### A target density among crystals of space group Pmmm

We have 11 crystals of space group Pmmm. We want one with a density of 1.66 g/cm³, give or take 0.20 g/cm³. Each candidate is calculated in turn with PBE in the unnamed plane-wave code. For each candidate, the mean atomic mass is already known:

| candidate | mean atomic mass (u) |
|---|---|
| AlNi3 | 50.8 |
| RbYP | 68.4 |
| SiBF | 19.3 |
| InBiO | 113.3 |
| Si2B3 | 17.7 |
| Ge | 72.6 |
| Cd | 112.4 |
| Ta3AlN4 | 78.2 |
| KHfO2 | 62.4 |
| TiC2 | 24.0 |
| NaB4 | 13.2 |

Earlier results for crystals of space group Pmmm show a trend. Those with a higher mean atomic mass mostly have a higher density. We use this to guide the choice.

1. First candidate: AlNi3, with a density of 7.38 g/cm³.
2. We are above the target. We pick a crystal with a lower mean atomic mass. That is NaB4, with 13.2 u, and it gives 1.55 g/cm³.

This is the crystal we were looking for. Its result matches the target, 1.66 g/cm³.